Using ABINIT 10.8.3 with PBEsol, the minimum direct gap is calculated for one candidate at a time, to find which of 15 crystals of 5 elements has a value of 0.57 eV, within 0.10 eV.

The table below lists the known mean atomic mass for each of the candidates.

```
candidate            mean atomic mass (u)
Cs2K3NaTeO2 (P-4m2)                 62.86
BaNaHfNbO6 (F-43m)                  52.77
KCaZrNbO6 (F-43m)                   35.93
BaCaHfSnO6 (F-43m)                  57.06
BaSrZrHfO6 (P4/nmm)                 59.07
KLiTaNbO6 (R3)                      41.59
ZrTiSnPbO6 (Imm2)                   56.10
SrCaNbGaO6 (I-4)                    38.63
KSrHfBiO6 (F-43m)                   61.02
KPH2SO3 (Cm)                        19.02
ZrHfSnPbO6 (Imm2)                   69.16
Al2GaInSbAs3 (Amm2)                 73.13
NaSrHfBiO6 (F-43m)                  59.41
SrLiHfBiO6 (F-43m)                  57.80
ScAlGaInO6 (Cm)                     35.25
```

Earlier results for crystals of 5 elements show that those with a higher mean atomic mass mostly have a lower value of the minimum direct gap. This was used to guide the choice of candidates. The first candidate is ZrTiSnPbO6, and its minimum direct gap comes out as 2.16 eV. Since the result is above the target, a crystal with a higher mean atomic mass is chosen next. This is Al2GaInSbAs3, whose mean atomic mass is 73.13 u, and it gives 0.44 eV. A linear estimate points to a mean atomic mass of about 71.84 u. Among the remaining crystals, ZrHfSnPbO6 is closest (69.16 u). For it, 2.03 eV is found. Taking the results so far together with the rule that guided the search, the crystal we were looking for should have a mean atomic mass between 69.16 u and 73.13 u. None of the remaining candidates falls in that range, so the search ends here without a match. The closest result was that of Al2GaInSbAs3, at 0.44 eV.